**In search of the right biaxial strain in the (0001) plane: the maximum zone-centre phonon frequency without LO shift of Cd4TeSe2S (P3m1)**

At which biaxial strain in the (0001) plane does the maximum zone-centre phonon frequency without LO shift of Cd4TeSe2S (P3m1) come to 351.1 cm⁻¹, within 1.0 cm⁻¹? I tried to answer this with Stillinger-Weber calculations in LAMMPS. The settings available to me were limited to -2, -1, 0, +1 and +2 %.

At -1 %, the result is 356.4 cm⁻¹.
Too high, but a single run does not show which way the value moves. A second run at +1 % gives 346.8 cm⁻¹.
A straight line through the last two runs reaches the target at about +0.1 %. The nearest setting available is 0 %, and it gives 351.7 cm⁻¹.
Since this is within the tolerance, there was no need for another run.